**Finding a target effective electron mass among crystals that contain phosphorus**

This section records a search among 12 crystals that contain phosphorus for one with an effective electron mass of 0.47 mₑ, within 0.02 mₑ. Each candidate was calculated in turn with r2SCAN in the unnamed plane-wave code. The following table shows, for every candidate, the band gap known from earlier calculations.

| candidate | structure | band gap (eV) |
|---|---|---|
| In5As2P3 | Imm2 | 0.57 |
| GaBP2 | R3m | 0.71 |
| Ga7As6P | R3 | 1.15 |
| AlIn5As2P4 | Cm | 1.09 |
| GaIn4P5 | R3m | 0.87 |
| Al2Ga4P5N | C2 | 1.32 |
| ScGaP2O8 | P-4 | 5.72 |
| Al2AsP | P2_1/m | 0.62 |
| AlGa3As2P2 | P-1 | 0.70 |
| MgInPO5 | P2_1/c | 3.54 |
| AlGa2In3As3P3 | P31c | 0.63 |
| Cs2AsPH4O8 | Pm | 5.11 |

For crystals that contain phosphorus, earlier results indicate that a larger band gap mostly goes with a larger effective electron mass, and I chose the candidates with this in mind. For the first candidate, GaIn4P5, the effective electron mass is 0.10 mₑ. The result lies below the target, so the next candidate was MgInPO5, with a larger band gap of 3.54 eV. Its result is 0.47 mₑ. I therefore take this crystal as the answer to the search, after two runs in total.